To find a crystal among 14 crystals that contain gallium whose maximum zone-centre phonon frequency without LO shift is 216.4 cm⁻¹, within 20.0 cm⁻¹, we run PBEsol calculations in VASP for one candidate at a time.

The candidates and their known mean atomic mass are these:

| candidate | structure | mean atomic mass (u) |
|---|---|---|
| AlGa4P5 | I-4m2 | 46 |
| Al2GaInP4 | P-42m | 45 |
| K2NaGaAs2 | Ibam | 53 |
| Ga4SbAs2P | Pm | 73 |
| GaInCu2O4 | P-3m1 | 47 |
| Al2Ga3InP6 | P3m1 | 47 |
| AlGaAsN | P3m1 | 46 |
| Li3Ga2 | R-3m | 32 |
| YScGaN3 | I4mm | 41 |
| Ga2InAs3 | Imm2 | 80 |
| GaAlP2 | Pmc2_1 | 40 |
| Al3GaSb4 | Cm | 80 |
| Ga4SbAs2P | P-42m | 73 |
| SrGa3Pt | I4mm | 98 |

Earlier results for crystals that contain gallium show that those with a higher mean atomic mass mostly have a lower maximum zone-centre phonon frequency without LO shift. This guides the choice of the next candidate.

We begin with Ga4SbAs2P (Pm), which gives 338.0 cm⁻¹. The value lies above the target, so the next candidate should have a higher mean atomic mass. We choose Ga2InAs3 (80 u) and obtain 258.2 cm⁻¹. Since the result is too high, we move to SrGa3Pt, whose mean atomic mass of 98 u is higher. Its result is 206.9 cm⁻¹. That settles the search: this crystal is the one that was looked for.